Question: at which share of Bi replaced by Y does the mean nearest-neighbour distance of BiCl3 (ReO3 type) reach 2.572 Å, within 0.005 Å? We answer this with LDA calculations in SIESTA. Only the settings 0, 25, 50 and 75 % are available for runs.

Starting point: 0 %. This gives 2.681 Å. Run one sat at the edge of the available settings. The value it gave was too high. So the search can only move one way from here. Next up is 25 %, which gives 2.630 Å. Drawing a straight line through the last two results gives about 53 %. The next run is at 50 %, the nearest option. The result is 2.592 Å. The last step went the right way but not far enough. The next run is further on, at 75 %. It gives 2.571 Å. That is close enough to 2.572 Å. We stop after four runs.